## The volume per atom of Ga5SbAs4 (R3m) as a function of strain along [0001] under uniaxial stress: work so far

The question for Ga5SbAs4 (R3m) is at which strain along [0001] under uniaxial stress its volume per atom reaches 23.509 Å³, within 0.030 Å³. We answer it with PBEsol calculations in VASP. The available settings are -2.4, -1.2, 0, +1.2 and +2.4 %, and any answer must come from this list.

Our first calculation was done at 0 %. It gives 23.845 Å³.

Our current value was too high. Physics helps here: stretching a crystal usually gives it more volume. That fixes the side of the next setting, -2.4 %, and the run there gave 23.517 Å³.

That meets the target of 23.509 Å³ within the tolerance, which ends the search after two runs.